**Searching among crystals of space group R-3m for a crystal with a chosen maximum zone-centre phonon frequency without LO shift**

Among 14 crystals of space group R-3m, one with a maximum zone-centre phonon frequency without LO shift of 261.11 cm⁻¹ within 20.00 cm⁻¹ is sought. The calculations use MACE-MPA-0+D3(BJ) in MACE, one candidate at a time.

Listed here is bulk modulus for the candidates, as found in earlier calculations.

\begin{tabular}{lr}
\hline
candidate & bulk modulus (GPa) \\
\hline
YAl2CNO & 161.9 \\
SiGe5N8 & 218.4 \\
Zr4BiSb3O14 & 168.0 \\
TaAgN2 & 175.0 \\
Zn3CdO4 & 173.1 \\
Bi2S3 & 29.7 \\
As2Te2Se & 30.1 \\
LiCoO2 & 174.4 \\
ZrHf3O8 & 254.2 \\
Y2AlIn2N5 & 172.2 \\
Mg3Zn2O5 & 169.0 \\
LiInS2 & 66.0 \\
SiC5N8 & 306.3 \\
Zr5SiN8 & 189.4 \\
\hline
\end{tabular}

The choice of candidates draws on earlier results for crystals of space group R-3m, in which those with a higher bulk modulus mostly show a higher maximum zone-centre phonon frequency without LO shift. Starting with YAl2CNO, the calculation gives 736.79 cm⁻¹. Since the result is too high, Bi2S3 is chosen next for its lower bulk modulus of 29.7 GPa, and it gives 270.47 cm⁻¹. With this result the crystal that was looked for has been found.